Finding the biaxial strain in the (100) plane that gives Sn3TeSeS (I4mm) the wanted in-plane stress

I want to know at what biaxial strain in the (100) plane the in-plane stress of Sn3TeSeS (I4mm) comes to 0.56 GPa, within 0.10 GPa, and I determine this from PBEsol calculations run in VASP. Runs are available only at -2, -1, +1 and +2 %.

My first setting was +2 %, which gives 1.19 GPa.

The value so far is too high. Since more stretching needs more tensile stress, I moved to −1 %, which gave −0.73 GPa.

The straight line through the last two results meets the target at about +1.0 %. At +1 %, the closest setting, the result is 0.62 GPa.

This value is acceptable, and I stopped the search.